We want the biaxial strain in the (001) plane at which WMo3N2 (Cm) has a volume per atom of 12.18 Å³, with a tolerance of 0.01 Å³. Each run is a SevenNet-l3i5 calculation in SevenNet 0.13.0. Runs can be done at -0.5, 0, +0.5 and +1 %, and at no other setting.

Starting at 0 %, the calculation gives 12.22 Å³.

At this point the result is too high. It is known that stretching a crystal usually gives it more volume. Applying this, the next setting is -0.5 %, and the run gives 12.15 Å³. Here the search stops without success. The closest result is 12.15 Å³, from -0.5 %. It is one of two neighbouring settings, -0.5 % and 0 %, whose results lie on either side of the target of 12.18 Å³. Neither is within the tolerance. A straight line between these two results meets the target at about -0.29 %.